The task is to find, among 13 crystals of three elements, one with a longitudinal speed of sound of 4.066 km/s within 0.200 km/s. Candidates are calculated one after another using MACE-MPA-0 in MACE.

The table below lists the mean nearest-neighbour distance of every candidate, taken from earlier calculations.

```
candidate                   mean nearest-neighbour distance (Å)
CsGeBr3 (cubic perovskite)                                 3.05
Al5CoNi (Cm)                                               2.49
In3SbP2 (I-4m2)                                            2.65
Ta2AsP (P-6m2)                                             2.55
HfWO4 (P4/mmm)                                             2.19
Ti5C2N3 (R-3m)                                             2.12
TiNi2O4 (spinel)                                           1.92
Pd4Se5S3 (R3)                                              2.38
Ti3Al2Cu2 (I4mm)                                           2.64
CeAsO4 (I4_1/a)                                            1.86
HfTaC (P3m1)                                               2.23
ZrVSi4 (P2)                                                2.53
HfAg5Sn2 (Pmm2)                                            2.97
```

Earlier results for crystals of three elements show that those with a larger mean nearest-neighbour distance mostly have a lower longitudinal speed of sound, and we use this to guide the choice. Our first candidate, CeAsO4, gives 5.513 km/s. Too high. A larger mean nearest-neighbour distance should help, so Ti5C2N3 is next, with a mean nearest-neighbour distance of 2.12 Å. It gives 10.218 km/s. Contrary to the rule of thumb, Ti5C2N3 takes us further from the target. Clearly the mean nearest-neighbour distance does not decide everything, but we carry on. To bring the value down, we pick a crystal with a larger mean nearest-neighbour distance: CsGeBr3, at 3.05 Å. This gives 3.143 km/s. From a straight line through the two most recent results, we need a mean nearest-neighbour distance of about 2.93 Å. HfAg5Sn2, with 2.97 Å, is the closest of the remaining candidates and gives 3.164 km/s. To bring the value up, we pick a crystal with a smaller mean nearest-neighbour distance: In3SbP2, at 2.65 Å. This gives 4.168 km/s. That matches the target of 4.066 km/s within the tolerance, and the search is complete after five runs.